The aim is to find the strain along [1-100] under uniaxial stress giving Al6C3N2 (R-3m) a transverse strain of -0.153 %, accurate to 0.030 %. Each run is a PBEsol calculation in VASP. We can run calculations at -1, -0.5, +0.5 and +1 % and at no other settings.

The search begins with a run at -1 %, giving 0.266 %.

As a crystal that is stretched in one direction usually shrinks across it, and the result so far is too high, +0.5 % is tried next. It yields -0.142 %.

This meets the target of -0.153 % within the tolerance, so no further runs are needed.